At which biaxial strain in the (0001) plane does ScIn3O6 (R3) reach a mean nearest-neighbour distance of 2.0831 Å, within 0.0010 Å? I worked this out with PBEsol calculations in VASP. For the setting itself, the options are limited to -2.25, -1.5, -0.75 and 0 %.

At 0 %, the first result was 2.1044 Å. With the current value too high, and given that stretching a crystal usually moves its atoms apart, the sensible next step was -1.5 %. It produced 2.0899 Å. The last two runs, joined by a straight line, point to roughly -2.20 %. I used -2.25 %, the closest available, and it gave 2.0831 Å. This lands close enough to the target of 2.0831 Å, and the search ended after three runs.